Here's the question. At what strain along [110] under uniaxial stress does the uniaxial stress of ScN (rock salt) reach −10.252 GPa, within 1.000 GPa? We answer it with LDA calculations in VASP 6.6.1. Runs are possible at -2.4, -1.2, +1.2 and +2.4 %. That's the full list.

At +2.4 %, the result is 9.464 GPa. That's our starting point. Right now we are too high. Here is the physics: more stretching needs more tensile stress. That points to +1.2 %. The result is 4.869 GPa.

Draw a straight line through the last two runs. It hits the target at about −2.7 %. The nearest setting we can use is −2.4 %. There we get −10.536 GPa. Close enough to −10.252 GPa. We can stop.